The aim is to find the strain along [001] under uniaxial stress at which TiSn3Se4S4 (C2/m) has a band gap of 0.19 eV, to within 0.01 eV. Calculations use r2SCAN in GPAW. Calculations can be done at -1.2, 0, +1.2 and +2.4 % only, which sets the resolution of the answer.

At 0 %, the first result is 0.29 eV.

The first value is too high, and one point gives no direction. The run at +2.4 % returns 0.42 eV.

A linear estimate from the last two runs puts the target near -1.8 %. We run at -1.2 %, the closest available setting, and obtain 0.19 eV.

With this, the target is met and the search is complete.